**Search over biaxial strain in the (100) plane for a wanted volume per atom of V5SiB2 (I4/mcm)**

Using UPET with PET-OMat-S, the search determines the biaxial strain in the (100) plane at which the volume per atom of V5SiB2 (I4/mcm) equals 11.385 Å³, within a tolerance of 0.030 Å³. Calculations are limited to a fixed set of settings, namely -1.6, -0.8, 0, +0.8 and +1.6 %.

The search begins at 0 %, where the calculation gives 11.243 Å³.

The value obtained so far is too low. Because stretching a crystal usually gives it more volume, the search moves to +0.8 %, which gives 11.384 Å³.

Since the result falls inside the tolerance, the search is complete after two runs.